For Nb2As3P (C2/m), runs with PBE in VASP were used to locate the share of Nb replaced by Ta that gives a formation energy of -0.539 eV/atom ± 0.003 eV/atom. Calculations are available only at the following settings: 0, 25, 50, 75 and 100 %.

A first calculation at 100 % gives -0.508 eV/atom. A value that is too high at the outermost setting leaves only one direction open. This was the outcome of the first run, and the search continued with 50 %, which gave -0.539 eV/atom. This value lies within the tolerance of the target, and the search stops after two runs.